Searching films with (11-20) faces for one with the wanted density of states near the Fermi level

The question was which of these 12 films with (11-20) faces reaches a density of states near the Fermi level of 0.553 states/eV per atom, give or take 0.020 states/eV per atom. I worked through them one by one with LDA in CP2K 2026.2. From earlier calculations, the mean nearest-neighbour distance of each candidate is already known:

| candidate | crystal structure | film | mean nearest-neighbour distance (Å) |
|---|---|---|---|
| AlBSb2(11-20) | R3m | 6.1 Å | 2.2283 |
| Ti2CO(11-20) | R-3m | 7.5 Å | 2.0192 |
| NiGe(11-20) | R-3m | 9.8 Å | 2.3505 |
| SnC(11-20) | R-3m | 3.5 Å | 1.7500 |
| ZnCoAsBr(11-20) | R3m | 5.3 Å | 2.2950 |
| HgGeSb2(11-20) | R3m | 6.7 Å | 2.6433 |
| La3Ga4Hg2(11-20) | – | 8 Å, Ga at the surface | 2.9698 |
| SiGePbC(11-20) | P3m1 | 5.7 Å | 2.0372 |
| NiTe(11-20) | NiAs type | 6.0 Å | 2.5008 |
| NiCu(11-20) | R-3m | 6.2 Å | 2.3656 |
| MoP(11-20) | WC type | 6.4 Å | 2.3822 |
| NiS(11-20) | R3m | 18.8 Å | 2.1742 |

From what we already know about films with (11-20) faces, a higher density of states near the Fermi level usually comes with a larger mean nearest-neighbour distance. That guided the next pick.

The first crystal I calculated was SiGePbC(11-20), which gave 0.457 states/eV per atom. As the last result was too low, the search moved to a larger mean nearest-neighbour distance and took NiS(11-20) (2.1742 Å), giving 0.430 states/eV per atom. NiS(11-20) moved the result away from the target despite its mean nearest-neighbour distance, which shows that mean nearest-neighbour distance isn't the whole story. The search went on from there. As the last result was too low, the search moved to a larger mean nearest-neighbour distance and took NiGe(11-20) (2.3505 Å), giving 0.556 states/eV per atom. So this one fits, and I did not need to look further.